The task is to find, among 10 crystals with the cubic perovskite structure, a crystal whose effective hole mass is 2.0 mₑ, to within 0.1 mₑ. Each candidate is calculated in turn with PBEsol in Quantum ESPRESSO 7.5.

The following table shows the minimum direct gap of the candidates, as found in earlier calculations.

```
candidate,minimum direct gap (eV)
RbCdBr3,1.222
TlPbBr3,1.386
ScAlO3,2.273
LiPbBr3,1.389
KMgH3,4.579
ScGaO3,2.205
CsPbF3,2.603
YAlO3,3.418
CsCaH3,2.882
BaNaF3,6.064
```

Since earlier results for crystals with the cubic perovskite structure show that a larger minimum direct gap mostly goes with a larger effective hole mass, we can use the minimum direct gap to guide the choice. First we calculate ScAlO3 and obtain 0.6 mₑ. That is too low, so the next candidate should have a larger minimum direct gap: BaNaF3, at 6.064 eV. It gives 2.0 mₑ. Since the result lies within the tolerance of the target, this is the crystal we were searching for.